This record addresses the following question: at which pressure does the mean nearest-neighbour distance of Ga2In2Te3Se (Pmm2) reach 2.8564 Å, within 0.0030 Å? The answer is determined by calculations with PBEsol in VASP. Calculations are available only at the following settings: 0, 1.5, 3 and 4.5 GPa.

The search begins at 0 GPa, where the result is 2.8814 Å.

As pressure usually brings the atoms closer together, and the value obtained so far was too high, the search continued with 1.5 GPa. The result was 2.8548 Å.

The search therefore ends, having required two runs in total.